Among 15 crystals of four elements, find one with an effective electron mass of 0.12 mₑ (tolerance 0.02 mₑ). Calculations: PBEsol in VASP 6.6.1, one candidate per run. Previous calculations provide the minimum direct gap for each candidate, listed below.

| candidate | structure | minimum direct gap (eV) |
|---|---|---|
| Al2Ga4As5P | Cm | 0.925 |
| KCuH2O2 | C2 | 2.413 |
| NaLaMg4Sb4 | P2/m | 0.493 |
| GePb2Te2S | P3m1 | 0.469 |
| ScAlGaN3 | Cm | 2.919 |
| BaSrP4O12 | P2/m | 5.262 |
| K2H2SO | Pm | 3.128 |
| NaCuH2Se2 | C2 | 2.149 |
| YScH6O6 | P-6 | 4.030 |
| Mg3CdTeS3 | P3m1 | 0.892 |
| ZnCd6Te6S | Cm | 0.578 |
| GaIn3Cu4O8 | P-3m1 | 0.775 |
| Lu2ScAlO6 | R-3 | 4.183 |
| K2CdPbCl6 | P4/mmm | 2.321 |
| Li2Ta2CdO7 | I4/mmm | 2.318 |

Earlier results for crystals of four elements show that a larger minimum direct gap mostly goes with a larger effective electron mass, which guides the choice here. First candidate K2H2SO, result 0.45 mₑ. Since the value is too high, the next candidate is Mg3CdTeS3, whose minimum direct gap is smaller (0.892 eV). Result: 0.20 mₑ. Too high. A smaller minimum direct gap should help, so GePb2Te2S (0.469 eV) comes next and yields 0.13 mₑ. This crystal fits, so the search stops.